Using PBEsol in VASP, we search for the biaxial strain in its plane at which the film height of Zr2TeSe2S (single layer) equals 3.42 Å, give or take 0.01 Å. Calculations are available only at -1, 0, +1 and +2 %, so the answer has to be one of these settings.

The first run, at 0 %, gives 3.50 Å.

We are above the target, but one result is not enough to fix the direction. A run at +2 % gives 3.42 Å.

This lies within the tolerance, so 3.42 Å counts as reached after two runs in total.